For AlIn6Sb7 (R3m), which strain along [0001] under uniaxial stress gives a mean nearest-neighbour distance of 2.795 Å, within 0.001 Å? I find out by running PBEsol calculations in VASP. Runs are available at -2, -1, 0, +1 and +2 % and at no other setting.

I start at -2 % and get 2.773 Å. The value so far is too low. Since stretching a crystal usually moves its atoms apart, I know which side to search on, and I try 0 % next. It gives 2.787 Å.

According to a linear estimate from the last two runs, about +1.1 % should hit the target. The nearest available choice is +1 %. It yields 2.791 Å. Drawing a straight line through the last two results, I expect the target near +2.0 %. I run the closest available setting, +2 %, and get 2.795 Å. That is close enough to 2.795 Å, and the search ends.

I summarize the runs described so far in this table, keeping the order in which they were done.

| strain (%) | mean nearest-neighbour distance (Å) |
|---|---|
| -2 | 2.773 |
| 0 | 2.787 |
| 1 | 2.791 |
| 2 | 2.795 |